This search looks for the pressure that gives KHgCl3 (cubic perovskite) a mean nearest-neighbour distance of 2.8732 Å, allowing 0.0030 Å. All runs are done in VASP with PBE. Only the settings 0, 0.5, 1 and 2 GPa are accessible to the calculations.

At 0 GPa, the first calculation yields 2.8908 Å.

With the result too high, the search turns to the side indicated by physics: pressure usually brings the atoms closer together. Accordingly, 0.5 GPa is run next and returns 2.8749 Å. The value is within the tolerance. The search ends.